Here the task was to find, among 8 sheets that contain zirconium, a crystal with an effective hole mass of 0.276 mₑ (tolerance 0.010 mₑ). We worked through them one by one with GLLB-SC calculations in GPAW 26.7.0. The structures we used had already been relaxed with PBE+D3(BJ), a different method from the one used here.

Earlier calculations had already given us the band gap of all the candidates. They are listed here.

```
candidate          form  band gap (eV)
ZrHfS4     single layer          2.244
ZrHf3S8    single layer          2.285
ZrS2       single layer          2.270
ZrGeTe4    single layer          1.236
ZrSeS          3 layers          1.149
ZrHfSe4        2 layers          0.986
ZrBrN          2 layers          3.515
Zr2PtSnS8  single layer          1.726
```

We relied on a trend from earlier results for sheets that contain zirconium: a larger band gap mostly came with a larger effective hole mass.

We picked ZrBrN to start with, and it came out at 0.584 mₑ. With the result above the target, we chose Zr2PtSnS8, which had a smaller band gap at 1.726 eV, and got 0.586 mₑ. Zr2PtSnS8 broke the rule of thumb and moved away from the target, so more than band gap was at play. The search went on. To bring the value down, the next pick had a smaller band gap. It was ZrHfSe4, whose band gap was 0.986 eV, and the result was 0.217 mₑ. A straight line through the last two results put the target at a band gap of about 1.104 eV. Of the crystals left, ZrSeS came nearest, with 1.149 eV, and it gave 0.270 mₑ. That result met the target, and we were done after four runs.